Here we look for the pressure at which the lattice parameter c of Ru3Mo2 (P3m1) equals 21.8304 Å, within 0.0200 Å, based on PBEsol calculations in VASP. Runs are available only at the following settings: 0, 4, 8 and 12 GPa.

At 8 GPa, the starting point, the result is 21.7817 Å. Going to 4 GPa is the natural next step, because the value is too low and pressure usually shortens the lattice parameters. The run at 4 GPa gives 21.8629 Å. The search ends without a match. Settings 4 GPa and 8 GPa are neighbours, and the target of 21.8304 Å falls between their results, yet both miss the tolerance. The nearer one is 4 GPa, which gives 21.8629 Å. Drawing a straight line between the two results puts 21.8304 Å at roughly 5.6 GPa.